Calculations with PBEsol in CP2K are made one candidate at a time, to find which of 13 crystals that contain scandium has an elastic constant C13 of 13.25 GPa, within 3.00 GPa. The table below lists the volume per atom of each candidate, taken from earlier calculations.

| candidate | structure | volume per atom (Å³) |
|---|---|---|
| Sc2Pd2Pb | P4/mbm | 19.3 |
| CuScO2 | R-3m | 12.6 |
| ScAlSb2 | P4/mmm | 24.8 |
| ScAlP2 | P4/mmm | 17.5 |
| LuScTa2O8 | I-4m2 | 13.4 |
| Sc2GeTe4 | I-4m2 | 28.5 |
| LaScO3 | P-6m2 | 18.5 |
| ScInN2 | R-3m | 12.0 |
| ScAuO2 | R-3m | 13.6 |
| ScInN2 | P4/mmm | 12.1 |
| ScTlSe2 | R-3m | 25.4 |
| Sc3AlO6 | R3 | 10.8 |
| ScInO3 | P3m1 | 11.8 |

Guided by earlier results for crystals that contain scandium, the search relies on the finding that those with a larger volume per atom mostly show a lower elastic constant C13. Starting with LuScTa2O8, the calculation gives 95.82 GPa. Since the value is above the target, ScAlSb2 follows, its volume per atom of 24.8 Å³ being larger. It returns 32.09 GPa. A straight line through the last two results puts the target at a volume per atom of about 28.2 Å³. Of the candidates left, Sc2GeTe4 comes nearest (28.5 Å³), and it gives 13.32 GPa. This is the crystal the search was looking for, found after three runs.